**Worked example: finding the strain along [100] under uniaxial stress at which PbSbS2Br (C2/m) reaches a chosen band gap**

We want the strain along [100] under uniaxial stress that brings the band gap of PbSbS2Br (C2/m) to 1.14 eV, with a tolerance of 0.01 eV. To find it, we run calculations with PBEsol in VASP at several settings. The available settings are limited to -1, 0, +1 and +2 %.

Our first try is at -1 %, and it comes out at 1.08 eV. We began at one end of the range and got a value below the target. The search can only continue in one direction now. Trying +1 % gives 1.18 eV. From the last two results, a straight line suggests about +0.2 %. So we try 0 %, the nearest available setting. The result is 1.14 eV. This meets the target of 1.14 eV within the tolerance, which took three runs in all.